For Ca2H2BrCl (P4mm), the task is to locate the biaxial strain in the (001) plane that gives a band gap of 5.13 eV, with a tolerance of 0.01 eV. The runs are done with HSE06 in Quantum ESPRESSO. The atomic positions and cell shapes had already been relaxed with PBE+D3(BJ) before the present calculations. We cannot choose the setting freely, because runs are possible only at -3, -2, -1 and 0 %.

At -3 %, the starting point, the result is 5.09 eV.

Since the first run, made at the end of the range, gave a value that was too low, every setting that could raise it lies on the same side. We take -2 % next and find 5.13 eV. Since this lies within the tolerance, no further runs are needed. In total the search took two runs.